Adjusting the pressure to obtain a chosen lattice parameter c for Y2MgO4 (I4/mmm)

At which pressure does the lattice parameter c of Y2MgO4 (I4/mmm) come to 11.616 Å, within 0.006 Å? This is determined here by calculations with PBEsol, carried out in GPAW. Only the settings 0, 2, 4 and 8 GPa were available for the runs.

The first run, at 0 GPa, gives 11.677 Å. At this point the result is too high. It is known that pressure usually shortens the lattice parameters. This points the search toward 2 GPa, where the value is 11.644 Å. A linear estimate from the last two results places the target near 3.7 GPa, so the next run is at 4 GPa, the closest available setting. It yields 11.612 Å. Since this falls within the tolerance, the search is finished.

The following table gathers every run from the preceding description, in chronological order.

```
pressure (GPa),c (Å)
0,11.677
2,11.644
4,11.612
```